### Searching among crystals that contain tin for a given band gap

Among 13 crystals that contain tin, we look for one whose band gap is 4.28 eV, allowing 0.20 eV. Each candidate's band gap is calculated in turn using HSEsol in VASP. The geometries were taken from an earlier relaxation with PBEsol, a method different from the one used here.

The table below gives the mean atomic mass of each candidate, which is already known.

| candidate | mean atomic mass (u) |
|---|---|
| SiGeSn2Te8 (Pmmm) | 113.2 |
| Sn2Sb2Te5 (Cm) | 124.3 |
| HfSnO4 (P2_12_12) | 60.2 |
| SiSn (zinc blende) | 73.4 |
| Cu2HgSnTe4 (Fmm2) | 119.6 |
| TiSi2SnO8 (P3m1) | 29.2 |
| HfSi2SnO8 (Immm) | 40.1 |
| Ba4Zr2SnPbO12 (I4/mmm) | 62.5 |
| Ge2SnTe3 (P-3m1) | 107.8 |
| ZnSnBi2O6 (R3) | 69.8 |
| CdCu2SnTe4 (I-42m) | 108.6 |
| Cs4TiSnCl12 (P4/mmm) | 62.4 |
| SiGeSn2Se8 (Cmm2) | 80.8 |

Within crystals that contain tin, those with a higher mean atomic mass have in earlier results mostly shown a smaller band gap, so the mean atomic mass serves as a guide when choosing among the candidates.

Beginning with SiSn, we find a band gap of 1.05 eV.

That is too low, so the next candidate should have a lower mean atomic mass: TiSi2SnO8, with 29.2 u, which gives 5.16 eV.

Drawing a straight line through the last two results, we expect the target near a mean atomic mass of 38.7 u. The closest remaining candidate is HfSi2SnO8 (40.1 u), which yields 4.35 eV.

This crystal satisfies the target of 4.28 eV, which ends the search.